The task was to find the biaxial strain in the (001) plane that brought the strain normal to the plane of Ag2Au3Sn (C2/m) to -2.2 %, within 0.2 %. Calculations were done with LDA in SIESTA 5.4.2. The available runs covered -2.4, -1.2, +1.2 and +2.4 % and no other settings.

Starting at +1.2 %, we obtained -1.1 %. +2.4 % came next and gave -2.3 %. It was chosen because the value had been too high and a crystal that is stretched in a plane usually gets thinner across it.

It was within the tolerance, so the search stopped there. Interpolated between the runs, -2.2 % itself corresponded to about +2.30 %.